Finding one of the crystals of space group P3m1 with the wanted minimum optical phonon frequency

Which of 11 crystals of space group P3m1 has a minimum optical phonon frequency of 182.8 cm⁻¹, within 3.0 cm⁻¹? To answer this, we calculated the minimum optical phonon frequency of the candidates one at a time, with PBE in GPAW.

The bulk modulus of each candidate is known from earlier calculations and is listed in the table below.

```
candidate  bulk modulus (GPa)
ScAlAs2                    58
ZnBeS2                     79
ZnCd2SeS2                  54
SiSnC2                    158
Na3Li3Sb2                  22
Si2Ge3Sn3                  51
Si4SnC5                   188
SiC                       214
BeCd2SeS2                  56
ZnBeCdTe3                  43
MgZnBeTe3                  43
```

Earlier results for crystals of space group P3m1 show that those with a higher bulk modulus mostly also have a higher minimum optical phonon frequency, and this was used to guide the choice of candidates.

Our starting point was BeCd2SeS2, for which the calculation gave 32.4 cm⁻¹. Since the value lay below the target, the next candidate was SiC, which has a higher bulk modulus of 214 GPa, and its calculation returned 182.2 cm⁻¹. With this result the sought crystal had been found, and no further candidates were examined.